A screen of crystals that contain cobalt for a chosen density

The search covers 10 crystals that contain cobalt. Target: a density of 8.5 g/cm³, within 0.2 g/cm³. Each run is one PET-MAD-S 1.6 calculation in UPET for one candidate.

Known in advance: the mean atomic mass of each candidate. Here it is:

| candidate | structure | mean atomic mass (u) |
|---|---|---|
| Cr3Co3Ir2 | P-6m2 | 89.7 |
| Zn2CoAg | P4/mmm | 74.4 |
| CoNiGe2 | Pmc2_1 | 65.7 |
| Al3CoNiCu | Amm2 | 43.7 |
| TaNbCo5Ru | Pmm2 | 83.7 |
| CoNi3Si2Ge2 | Pm | 54.6 |
| HfCo6Ge6 | P6/mmm | 74.5 |
| CoAuSn2 | P3m1 | 123.3 |
| CoSn | P6/mmm | 88.8 |
| CoPd3Si4 | Pm | 61.3 |

Earlier results for crystals that contain cobalt give a useful rule. A higher mean atomic mass mostly comes with a higher density. So the mean atomic mass guides the choice.

We calculate HfCo6Ge6 first. It gives 9.7 g/cm³.

This is too high. So the next crystal should have a lower mean atomic mass. We take CoPd3Si4, with mean atomic mass 61.3 u. It gives 7.3 g/cm³.

A straight line through the last two results reaches the target at a mean atomic mass near 67.9 u. The closest candidate still left is CoNiGe2 (65.7 u), which gives 8.4 g/cm³.

This crystal meets the target of 8.5 g/cm³. The search ends after three runs.